This search looked for the biaxial strain in the (010) plane that brought the maximum zone-centre phonon frequency without LO shift of AgCNO (Cmcm) to 2030.6 cm⁻¹, with a tolerance of 0.4 cm⁻¹, using MACE-MPA-0+D3(BJ) in MACE 0.3.16. The workflow allowed runs at -0.8, 0, +0.8 and +1.6 % and at no other settings.

The search began at 0 %, which gave 2036.2 cm⁻¹.

Being too high, the first result alone did not indicate which way to move. A second run at +1.6 % gave 2030.8 cm⁻¹. This value was accepted as within the tolerance, which ended the search.